# Screening crystals that contain gallium for a crystal with a given formation energy

We want to find, among 15 crystals that contain gallium, one whose formation energy is −0.885 eV/atom to within 0.100 eV/atom. Each candidate is calculated in turn with PBEsol in SIESTA 5.4.2. The following table gives the volume per atom of the candidates, as found in earlier calculations.

| candidate | structure | volume per atom (Å³) |
|---|---|---|
| Li4GaIn2Sb | R-3m | 18.574 |
| Na3GaF6 | Fm-3m | 13.303 |
| Al2GaInN4 | P3m1 | 12.014 |
| Ti2GaC | P6_3/mmc | 13.433 |
| Lu2ScGaSe6 | P-6m2 | 26.145 |
| Li4Al3GaO8 | C2 | 10.790 |
| Sc7GaN8 | Pmm2 | 13.927 |
| GaIn3Se4 | Cmmm | 24.283 |
| ScAl2GaO6 | Imm2 | 9.381 |
| Ga4SbAs2P | P-42m | 23.936 |
| NbGaC2 | P6_3mc | 13.501 |
| Zr6Ga2Pt | P-62m | 20.037 |
| GaAlP2 | Cm | 20.555 |
| GaMo3 | Pm-3n | 14.919 |
| GaN | P4_2/mnm | 12.057 |

For crystals that contain gallium, a larger volume per atom mostly goes with a higher formation energy, as earlier results show. We use this to choose among the candidates.

1. We begin with ScAl2GaO6, which gives −2.905 eV/atom.
2. The result is too low. Following the rule of thumb, we pick GaAlP2, which has a larger volume per atom of 20.555 Å³, and obtain −0.482 eV/atom.
3. A straight line through the last two results puts the target at a volume per atom of about 18.697 Å³. Of the remaining candidates, Li4GaIn2Sb comes nearest with 18.574 Å³, and it gives −0.339 eV/atom.
4. Here the rule of thumb fails: Li4GaIn2Sb lies further from the target, which shows that the volume per atom is not the only factor. Being above the target, this points to a smaller volume per atom, so we try GaMo3 at 14.919 Å³. It yields −0.171 eV/atom.
5. Against expectation, GaMo3 moved away from the target, a reminder that the volume per atom is only a rough guide. Since the result is too high, we move to Al2GaInN4, whose volume per atom of 12.014 Å³ is smaller. Its result is −0.957 eV/atom.

That settles the search: this crystal is the one that was looked for.